The question is at which strain along [001] under uniaxial stress the c-axis lattice thermal conductivity at 300 K of AlB2AsP2 (I-4m2) reaches 65.55 W/(m K), within 0.04 W/(m K). Calculations with PET-OMAD-S in UPET 0.3.1 provide the answer. Only the settings 0, +0.5, +1 and +1.5 % can be examined, as the runs are restricted to these values.

The value obtained at +1.5 %, the starting point, is 63.94 W/(m K).

With the first run placed at one end of the range of settings and its result too low, the remaining candidates all lay on one side, and the following run, at +0.5 %, gave 65.56 W/(m K).

This lies within the tolerance, and the search ended there.